Our goal: tune the biaxial strain in the (001) plane until the density of BaGa4Cu3 (P4/mmm) comes to 6.465 g/cm³, to within 0.005 g/cm³. Each run is a PBE calculation done in VASP. Keep in mind that runs are possible only at 0, +0.5, +1 and +1.5 %, and at no other setting.

Starting at +1 %, we get 6.431 g/cm³.

The result is too low. It helps to recall that stretching a crystal usually lowers its density. Following that, we try +0.5 %, which gives 6.466 g/cm³.

That is within the tolerance, and the search stops after two runs.